### Which of the crystals that contain gallium has the estimated Vickers hardness we want?

Among 12 crystals that contain gallium, the aim is one with an estimated Vickers hardness of 16.8 GPa, give or take 0.3 GPa. The estimated Vickers hardness is calculated with LDA in SIESTA for one candidate after another.

As a starting point, here is the bulk modulus of each candidate from earlier calculations.

```
candidate     structure  bulk modulus (GPa)
GaInAsN            P3m1                  96
GaInSb2             R3m                  50
Ga2AsP            P-4m2                  79
Ga2InAs2P          P3m1                  71
Ga2InSb3           P3m1                  51
GaInN2            P-4m2                 161
Al2GaSb2As         P3m1                  61
GaN         zinc blende                 196
GaInP2              R3m                  75
GaAs           wurtzite                  73
GaInN2             P3m1                 158
Ga3AsN2           I-4m2                 132
```

Among crystals that contain gallium, a higher bulk modulus has mostly gone together with a higher estimated Vickers hardness in earlier results, and that pattern guides the search. To begin, GaInN2 (P-4m2) is calculated. Its estimated Vickers hardness is 10.7 GPa. Since the value is below the target, GaN follows, its bulk modulus of 196 GPa being higher. It returns 16.6 GPa. This is the crystal the search was looking for, found after two runs.